### A target formation energy among crystals of space group P-6m2

Calculations with PBEsol in the unnamed plane-wave code are used to find which of 9 crystals of space group P-6m2 reaches a formation energy of -1.2152 eV/atom, within 0.0500 eV/atom. We go through the candidates one by one. Before we begin, it helps to see what is known. Earlier calculations give the following mean nearest-neighbour distances for the candidates.

```
candidate    mean nearest-neighbour distance (Å)
TiWN2                                      2.139
Na2LiCuTe2                                 2.814
InCuAu2                                    2.730
MgCo6Si2Ge4                                2.385
Co2Ni2SiGe                                 2.310
Ti4HgPbC2                                  2.334
ZrMoC2                                     2.203
Zr2HfNbN4                                  2.232
In3Ag4Au                                   2.893
```

We can make use of earlier results for crystals of space group P-6m2. In those, the mean nearest-neighbour distance and the formation energy mostly rise together, so a larger mean nearest-neighbour distance points to a higher formation energy.

The search opens with Co2Ni2SiGe, whose formation energy turns out to be -0.3746 eV/atom. Too high. To bring the value down, we move to a smaller mean nearest-neighbour distance. The next candidate is ZrMoC2 with 2.203 Å, and it gives -0.4693 eV/atom. We are above the target, so the next crystal should have a smaller mean nearest-neighbour distance. TiWN2 fits, with 2.139 Å, and gives -1.1977 eV/atom. That value is near enough to the target, and we stop here with this crystal.